A screen of crystals that contain copper for a chosen bulk modulus

Goal: a bulk modulus of 162.46 GPa, within 5.00 GPa. Candidates: 12 crystals that contain copper. Method: r2SCAN in VASP, one candidate per run. We already know the volume per atom of every candidate from earlier calculations. Here they are.

\begin{tabular}{lrr}
\hline
candidate & structure & volume per atom (Å³) \\
\hline
In2CuAsTe2 & I-4m2 & 29.71 \\
CuO & P4\_2/mmc & 10.79 \\
Al2CuAsSe2 & I-4m2 & 22.02 \\
LaCuO3 & cubic perovskite & 11.35 \\
InCu3 & Cu3Au type & 13.86 \\
Cu3Au & Cu3Au type & 13.06 \\
TiCu & CsCl type & 14.41 \\
Cu2PbS2 & I4/mmm & 17.91 \\
CuSbN2 & I-42d & 13.33 \\
InCuSe2 & P-4m2 & 24.59 \\
AlCuSe2 & I-42d & 21.60 \\
Mg3CuO4 & Pm-3m & 9.21 \\
\hline
\end{tabular}

Earlier results for crystals that contain copper show that a larger volume per atom mostly goes with a lower bulk modulus. This guides the choice. The search begins with Mg3CuO4, which gives 180.41 GPa. Since the result is too high, we choose a crystal with a larger volume per atom. This is LaCuO3, at 11.35 Å³. Its result is 192.62 GPa. For LaCuO3, the value moved the wrong way. The volume per atom alone does not decide the result. We continue. Since the result is too high, we choose a crystal with a larger volume per atom. This is TiCu, at 14.41 Å³. Its result is 138.42 GPa. A straight line through the last two results reaches the target at a volume per atom near 13.05 Å³. The closest candidate still left is Cu3Au (13.06 Å³), which gives 163.40 GPa. This crystal meets the target of 162.46 GPa. The search ends after four runs.